# Searching among crystals of four elements for a prescribed effective electron mass

The question here is which of 12 crystals of four elements has an effective electron mass of 0.879 mₑ, within 0.030 mₑ. The effective electron mass is calculated with PBE+D3(BJ) in VASP, for one candidate at a time. Before these calculations were made, the structures had been relaxed with a different method, PBEsol.

Previous calculations have already established the band gap of the candidates, and these values are listed here.

```
candidate    structure  band gap (eV)
AlGa4SbAs4       I-4m2            0.4
ZnCdTeSe          Pmm2            0.7
CsKB6H6          F-43m            4.6
SrCdSbF         P4/nmm            0.8
Mg2SiSnN4          I-4            2.2
GeSnSe2S2           C2            1.6
Mg3Zn2CdO6        P3m1            1.6
LiInAg6S4         I222            1.1
Zn5CdSe2S4          Cm            1.5
Mg2Cd2SeS3          Cm            1.9
AlIn3Hg2Te8         C2            0.7
La4AlGa3O12        R-3            4.2
```

The candidates are chosen with a rule drawn from earlier results for crystals of four elements, in which those with a larger band gap have mostly shown a larger effective electron mass.

Taking Mg2Cd2SeS3 as the first candidate, we obtain an effective electron mass of 0.186 mₑ. This is too low, so a crystal with a larger band gap comes next: CsKB6H6, whose band gap is 4.6 eV. It gives 0.866 mₑ. This is the crystal that was sought, and the search ends here.